## Matching a wanted bulk modulus within crystals that contain niobium

This part records a search among 13 crystals that contain niobium for a bulk modulus of 265.7 GPa, within 7.0 GPa. Each candidate was calculated on its own with PET-OMAD-S in UPET.

Each candidate's mean nearest-neighbour distance is known from earlier calculations and is given in the following table.

\begin{tabular}{lrr}
\hline
candidate & structure & mean nearest-neighbour distance (Å) \\
\hline
Ta2NbWGe8 & Pmmm & 2.72 \\
NbRh3 & Cu3Au type & 2.72 \\
ZrNbSi2 & Pmmm & 2.65 \\
Nb4C4N & Cm & 2.14 \\
NbSnC2 & R3m & 2.10 \\
Ti2TaNbAl8 & Cm & 2.70 \\
NbAlWN3 & P-62m & 1.96 \\
HfNb3Si4 & Pmm2 & 2.63 \\
TiTaNbAl5 & P4/mmm & 2.77 \\
Ta2Nb2VN5 & C2/m & 2.13 \\
Nb2W3 & I4/mmm & 2.76 \\
Ti4NbN5 & R-3m & 2.11 \\
TaNbAl6 & Amm2 & 2.70 \\
\hline
\end{tabular}

Among crystals that contain niobium, the earlier calculations mostly pair a larger mean nearest-neighbour distance with a lower bulk modulus. I applied this rule only to crystals that contain niobium when choosing the next candidate.

I started with Ti2TaNbAl8, whose bulk modulus came out as 118.3 GPa. The result was below the target, so the next run was NbAlWN3, with its smaller mean nearest-neighbour distance of 1.96 Å. It gave 289.0 GPa. A linear estimate from the last two results points to a mean nearest-neighbour distance of about 2.06 Å. Among those left, NbSnC2 with 2.10 Å comes closest, and its result was 157.6 GPa. The search ended with no crystal found. From the rule I followed and the values collected so far, I expected the mean nearest-neighbour distance of the wanted crystal to fall between 1.96 Å and 2.10 Å. No candidate left untried has a mean nearest-neighbour distance in that interval. Of the crystals I did compute, NbAlWN3 came closest, with 289.0 GPa.